This search looks for the biaxial strain in the (001) plane that brings the mean nearest-neighbour distance of B2SbAs (P-4m2) to 2.104 Å, within 0.001 Å, using PET-OMAD-S+D3(BJ) in UPET. The settings open to us are limited to -2.25, -1.5, -0.75 and 0 %.

Run one is at -2.25 % and gives 2.097 Å. Next run: -0.75 %, chosen because the value is too low and stretching a crystal usually moves its atoms apart. It gives 2.112 Å. A straight line through the last two runs reaches the target at about -1.55 %. The nearest available setting is -1.5 %, which gives 2.105 Å. This is within the tolerance, so the search ends.